Searching crystals that contain aluminium for a wanted band gap

Which crystal should we pick? The candidates are 13 crystals that contain aluminium. The goal is a band gap of 2.15 eV, within 0.20 eV. We compute the band gap of each candidate separately, with B3LYP in PySCF. Keep in mind where the structures come from. They were relaxed earlier with PBE. To guide the choice, we use the mean atomic mass. It is known for all candidates, as listed below.

| candidate | structure | mean atomic mass (u) |
|---|---|---|
| GaAlAs2 | P-4m2 | 62 |
| AlGaBi2 | P-4m2 | 129 |
| Al3SbAs2 | I-4m2 | 59 |
| AlB2AsP2 | P3m1 | 31 |
| AlBN2 | P3m1 | 16 |
| Al2In2Sb2AsP | Pmm2 | 79 |
| AlInSbAs | R3m | 85 |
| Al4AsP3 | Amm2 | 34 |
| GaAlP2 | P-4m2 | 40 |
| AlGa2InSb4 | P-4m2 | 96 |
| AlGaIn2As4 | Pm | 78 |
| GaAlN2 | P-4m2 | 31 |
| AlGa2AsP2 | P3m1 | 51 |

Here a rule from crystals that contain aluminium helps. As the mean atomic mass goes up, the band gap mostly goes down in these crystals. We choose accordingly. We start with Al3SbAs2. The result is 2.44 eV. Since the value exceeds the target, the next candidate should have a higher mean atomic mass. This is GaAlAs2, at 62 u, which yields 2.06 eV. Target met. The result for GaAlAs2 is 2.06 eV. The search took two runs in all.